Worked exercise: using PBEsol in VASP 6.6.1, determine the pressure for which the lattice parameter b of WGePbO6 (P2) equals 4.9550 Å to within 0.0500 Å. Only the settings 0, 0.5, 1 and 2 GPa can be computed. Intermediate values are not available.

We begin at 0 GPa and obtain 5.5277 Å. Our value is too high at this stage. Since pressure usually shortens the lattice parameters, the next setting to try is 0.5 GPa, and it gives 5.1940 Å. A linear estimate from the last two runs puts the target at roughly 0.86 GPa. The nearest setting we can use is 1 GPa, and there the result is 4.9677 Å. This lies within the tolerance, so we are finished after three runs.